Selecting from films with (11-20) faces on the basis of ionisation energy

Which of 13 films with (11-20) faces has an ionisation energy of 6.778 eV, within 0.100 eV? The ionisation energy is calculated with PBE0@PBE in GPAW 26.7.0 for one candidate at a time. The crystal structures had been relaxed with PBEsol before these calculations.

The band gap of each candidate is known from earlier calculations and is listed below.

| candidate | crystal structure | film | band gap (eV) |
|---|---|---|---|
| LiTaO3(11-20) | R3c | 10.3 Å | 6.1 |
| AlInS3(11-20) | R3c | 9.4 Å | 3.1 |
| Ge3TeSeS(11-20) | P3m1 | 9.9 Å | 1.6 |
| Zn3Hg2TeS4(11-20) | – | 8 Å, Te at the surface | 3.1 |
| Ga2AsP(11-20) | R3m | 5.9 Å | 1.5 |
| MgZnO2(11-20) | R3m | 9.7 Å | 4.4 |
| LiNbO3(11-20) | R3c | 7.7 Å | 5.5 |
| AlTlAsP(11-20) | P3m1 | 8.2 Å | 2.4 |
| BaCaF4(11-20) | R-3m | 8.3 Å | 8.2 |
| Ga3As2P(11-20) | P3m1 | 3.9 Å | 3.1 |
| InAlN2(11-20) | P3m1 | 8.3 Å | 2.8 |
| AlIn2Sb3(11-20) | P3m1 | 6.8 Å | 1.2 |
| LiInO2(11-20) | R-3m | 4.8 Å | 3.4 |

Among films with (11-20) faces, a larger band gap has mostly gone with a higher ionisation energy in earlier results, and this guides the search.

First comes Ge3TeSeS(11-20), with an ionisation energy of 5.204 eV. With the result below the target, MgZnO2(11-20) is chosen for its larger band gap of 4.4 eV. It gives 7.420 eV. A straight line through the last two results puts the target at a band gap of about 3.6 eV. Of those left, LiInO2(11-20) comes nearest (3.4 eV), and it gives 6.719 eV. Since this is within the tolerance of the target value, this crystal is the one that was looked for, found after three runs.